Here I looked for the biaxial strain in the (100) plane that gives VCoSi (Pnma) a density of 6.404 g/cm³, allowing a deviation of 0.005 g/cm³. All runs used CHGNet 0.3.0 in the chgnet package. Since the calculations can only be done at -3, -2, -1 and 0 %, the question really comes down to which of these settings gets closest.

The first run, at 0 %, gives 6.348 g/cm³.

The current result is too low, and stretching a crystal usually lowers its density. Putting those two together, the next setting to try was −1 %. It gave 6.372 g/cm³.

A linear estimate from the last two runs suggests −2.3 %. I ran the nearest available setting, −2 %, and got 6.405 g/cm³.

This is close enough to the target of 6.404 g/cm³, and the search ends after three runs.